We look for the biaxial strain in the (0001) plane that gives Te (P3_121) a mean nearest-neighbour distance of 2.931 Å, within 0.001 Å, using PBE+D3(BJ) calculations in Quantum ESPRESSO 7.5. Keep in mind that calculations are possible at -2.4, -1.6, -0.8 and 0 % only.

At 0 %, the first run gives 2.922 Å. Since the starting setting was an extreme one and its result came out too low, the search can only move in one direction. Trying −1.6 % gives 2.929 Å. The last two runs, joined by a straight line, point to about −2.06 %. At −2.4 %, the nearest setting available, the result is 2.931 Å. Since this is within the tolerance, no further runs are needed. In total the search took three runs.